# Searching crystals of space group Amm2 that contain sulfur for a given band gap

The question here is which of 9 crystals of space group Amm2 that contain sulfur has a band gap of 0.419 eV, within 0.080 eV. We calculate the band gap one candidate at a time with r2SCAN in GPAW 26.7.0. Earlier calculations give us the volume per atom of every candidate, as listed here:

```
candidate,volume per atom (Å³)
ZnCd3Se3S,26.2
Mg4TeS3,25.2
AlGaIn6S8,25.6
Zn4TeS3,21.5
Ga2In6Te7S,31.0
Li5PS4Cl2,18.7
Mg3ZnTeSe2S,26.1
ZnHg3TeSe2S,28.4
Mg2Zn2TeS3,23.3
```

For crystals of space group Amm2 that contain sulfur, earlier results suggest that a larger volume per atom mostly goes with a smaller band gap. That tells us which candidate to try.

We begin with Mg2Zn2TeS3. The calculation gives 1.579 eV. Too high. ZnHg3TeSe2S, whose volume per atom is 28.4 Å³, is larger in volume per atom and gives 0.000 eV. Linearly, the last two results point to a volume per atom near 27.0 Å³. The closest candidate still open is ZnCd3Se3S at 26.2 Å³, which gives 1.014 eV. Let's take stock after three runs. Going by the results so far and the rule we used to steer the search, the crystal we want should have a volume per atom between 26.2 Å³ and 28.4 Å³. None of the candidates we haven't tried yet falls in that window, so the search ends here without a match. The closest we got was ZnHg3TeSe2S, at 0.000 eV.